# Worked example: which of the crystals that contain iodine has the wanted effective hole mass

We are given 9 crystals that contain iodine. We look for one whose effective hole mass equals 0.29 mₑ to within 0.03 mₑ. Each candidate is calculated separately with PBE+D3(BJ) in Quantum ESPRESSO 7.5. The table lists the band gap of each candidate. These values come from earlier calculations.

```json
[
  {"candidate": "KI (rock salt)", "band gap (eV)": 4.026},
  {"candidate": "Mg2IBr3 (P3m1)", "band gap (eV)": 3.028},
  {"candidate": "NaI (rock salt)", "band gap (eV)": 3.779},
  {"candidate": "SiPbI6 (C2)", "band gap (eV)": 0.554},
  {"candidate": "SbAsI6 (R3)", "band gap (eV)": 1.870},
  {"candidate": "CsI (rock salt)", "band gap (eV)": 3.993},
  {"candidate": "In2SbI (P6_3mc)", "band gap (eV)": 0.481},
  {"candidate": "Mg2SbI (R3m)", "band gap (eV)": 0.367},
  {"candidate": "AsI3 (R-3)", "band gap (eV)": 1.982}
]
```

For crystals that contain iodine, earlier results link the band gap to the effective hole mass. A larger band gap mostly comes with a larger effective hole mass. The search follows this trend.

A first calculation for SbAsI6 yields an effective hole mass of 0.90 mₑ. Too high. Next comes Mg2SbI, with a smaller band gap of 0.367 eV. It yields 0.29 mₑ. This is within the tolerance. So this crystal is the one we were looking for.